In this example we search 9 crystals of space group P-6m2 for one with an elastic constant C13 of 203.98 GPa, within 6.00 GPa. Each candidate's elastic constant C13 is calculated in turn with PBEsol in VASP 6.6.1.

Earlier calculations give the volume per atom for every candidate, as shown here.

| candidate | volume per atom (Å³) |
|---|---|
| CsZnP | 27.331 |
| ZrHf3N4 | 11.453 |
| CsZnAs | 29.790 |
| Fe2AsI | 17.606 |
| CrMoCN | 8.995 |
| TaAlMoC | 13.643 |
| CsZnSb | 35.187 |
| HfVN2 | 9.864 |
| ZrVC2 | 12.748 |

We can use earlier results for crystals of space group P-6m2 here: those with a larger volume per atom mostly have a lower elastic constant C13, so this guides the choice.

First, Fe2AsI: the calculation gives 40.30 GPa. Too low. Following the rule of thumb, we move to a smaller volume per atom and try CrMoCN (8.995 Å³), which gives 208.04 GPa. This is close enough, so this crystal is our answer after two runs.